## Worked example: finding the strain along [001] under uniaxial stress at which ZrTi7N4 (Amm2) reaches a chosen volume per atom

Let us find the strain along [001] under uniaxial stress at which ZrTi7N4 (Amm2) reaches a volume per atom of 13.06 Å³, to within 0.01 Å³. We try settings one at a time, calculating each with SIESTA 5.4.2 at the RPBE level. Keep in mind that results can be obtained for -3, -2, -1 and 0 % only, so those are the settings we can check.

Run one is at −1 % and yields 13.13 Å³. So far the result is too high. Here it helps that stretching a crystal usually gives it more volume. Following that, we move to −2 %, which gives 13.05 Å³.

That is within the tolerance of the target, so no further runs are needed. To hit 13.06 Å³ exactly, interpolation between the runs suggests a setting of about −1.88 %.